**Search of films with (100) faces that contain molybdenum for a set value of density of states near the Fermi level**

Among 9 films with (100) faces that contain molybdenum, one with a density of states near the Fermi level of 0.73 states/eV per atom is wanted, to within 0.03 states/eV per atom. The density of states near the Fermi level is obtained for each candidate in turn with PBE, using VASP.

Values of the mean nearest-neighbour distance for all candidates, obtained in earlier calculations, are collected in the table below.

| candidate | crystal structure | film | mean nearest-neighbour distance (Å) |
|---|---|---|---|
| WMoSi4(100) | C2/m | 8.1 Å | 2.563 |
| Nb2Mo3(100) | C2/m | 6.5 Å | 2.632 |
| NbMo2(100) | Fmmm | 8.0 Å | 2.582 |
| NbWMo(100) | Fmm2 | 8.0 Å | 2.599 |
| TiMo3CN(100) | Imm2 | 6.4 Å | 2.056 |
| TaMo(100) | Cmmm | 4.9 Å | 2.655 |
| Mo3B2(100) | P4/mbm | 12.1 Å | 2.139 |
| CoMoSi(100) | Pnma | 9.1 Å | 2.347 |
| HfMoSi(100) | Pnma | 10.4 Å | 2.570 |

Previous work on films with (100) faces that contain molybdenum shows that a larger mean nearest-neighbour distance usually goes with a higher density of states near the Fermi level. Within films with (100) faces that contain molybdenum, this serves as a guide when choosing which candidate to calculate.

For WMoSi4(100), the first candidate, the density of states near the Fermi level comes out at 0.54 states/eV per atom. Too low, so the search moves to a larger mean nearest-neighbour distance. TaMo(100), at 2.655 Å, yields 1.54 states/eV per atom. A linear estimate from the last two results places the target at a mean nearest-neighbour distance of about 2.580 Å. The nearest remaining candidate is NbMo2(100), at 2.582 Å, which yields 1.06 states/eV per atom. A straight line through the last two results puts the target at a mean nearest-neighbour distance of about 2.532 Å. Of the candidates left, HfMoSi(100) comes closest (2.570 Å), and it gives 0.65 states/eV per atom. The search was closed after four runs without a match. On the results so far and the rule guiding the search, the crystal sought should have a mean nearest-neighbour distance between 2.570 Å and 2.582 Å, yet none of the untried candidates falls within that interval. The closest value found was that of HfMoSi(100), at 0.65 states/eV per atom.